Aim: among 9 films that contain sulfur, find one with an electron affinity of 5.01 eV (tolerance 0.04 eV). Each candidate is calculated in turn with PBEsol+D3(BJ), using SIESTA 5.4.2. Before these runs the structures were relaxed with a different method, PBE. Table of band gaps for the candidates, taken from earlier calculations:

| candidate | crystal structure | film | band gap (eV) |
|---|---|---|---|
| MgZn3Se2S2(11-20) | P3m1 | 8.0 Å | 2.5 |
| LaSO(110) | Cmce | 10.9 Å | 1.8 |
| Mg2SeS(11-20) | R3m | 6.2 Å | 2.8 |
| BaAg2SnS4(001) | I222 | 8.3 Å | 1.4 |
| Zn3Se2S(11-20) | P3m1 | 8.0 Å | 2.2 |
| In2SeS2(100) | C2 | 9.9 Å | 0.9 |
| Zn3HgS4(010) | Cm | 9.8 Å | 2.0 |
| Zn5TeSeS3(100) | Imm2 | 8.0 Å | 1.6 |
| ZnS(11-20) | R3m | 5.8 Å | 3.0 |

Past results for films that contain sulfur: where the band gap is larger, the electron affinity is mostly smaller. Choosing candidates on that basis.

Started with Mg2SeS(11-20). Its electron affinity comes out at 3.07 eV. Too low, so next a crystal with a smaller band gap: BaAg2SnS4(001) (band gap 1.4 eV), which gives 3.95 eV. That is below the target. Moved to a smaller band gap with In2SeS2(100), at 0.9 eV. Result: 5.02 eV. This is the crystal sought (target 5.01 eV). Search stopped after three runs.